Runs with PBEsol in CP2K are used to find the share of Se replaced by S at which WMoSe4 (single layer) has a lattice parameter b of 5.5683 Å, to within 0.0100 Å. Calculations are available only at the following settings: 0, 25, 50, 75 and 100 %.

Starting at 25 %, the result is 5.6328 Å.

The value is too high. As a single run gives no direction, a second is made at 75 %, giving 5.5147 Å.

A linear estimate from the last two runs puts the target at about 52 %. The closest setting available is 50 %, and it gives 5.5658 Å.

That is close enough to 5.5683 Å, and no further runs are made. In total three runs were needed.